## Matching a set value of density in a screen of crystals that contain nitrogen

The search concerned 11 crystals that contain nitrogen. A density of 4.76 g/cm³, with a tolerance of 0.20 g/cm³, was to be found, and the candidates were calculated one at a time at the PBEsol level with VASP 6.6.1. Known values of the mean atomic mass for the candidates are listed as follows.

| candidate | structure | mean atomic mass (u) |
|---|---|---|
| TaVN | P4/nmm | 82 |
| Ti3CN | R-3 | 34 |
| Mo2N | P-31m | 69 |
| ScAl2B3N6 | P31m | 18 |
| Y2Sc4GaN7 | I4mm | 38 |
| Sc3AlInN5 | I4mm | 35 |
| Sc4C3N | Pm-3m | 29 |
| Zn3NCl3 | Pm-3m | 45 |
| TiV2MoN4 | P3m1 | 38 |
| ZnAl2GeN4 | Pm | 31 |
| AlNO4 | P3_221 | 17 |

The selection is guided by earlier results for crystals that contain nitrogen, in which a higher mean atomic mass mostly went with a higher density.

1. Y2Sc4GaN7 was calculated first, yielding a density of 5.18 g/cm³.
2. A result above the target was obtained, so Sc3AlInN5 was selected, having a lower mean atomic mass of 35 u. The calculation gave 5.22 g/cm³.
3. The result for Sc3AlInN5 moved away from the target, contrary to the rule of thumb. The mean atomic mass is therefore not the only factor, and the search was continued. Since the last result was too high, a candidate with a lower mean atomic mass was taken. For ZnAl2GeN4 (31 u), 4.71 g/cm³ was obtained.

The target of 4.76 g/cm³ is thus met within the tolerance, and the search is concluded after three runs.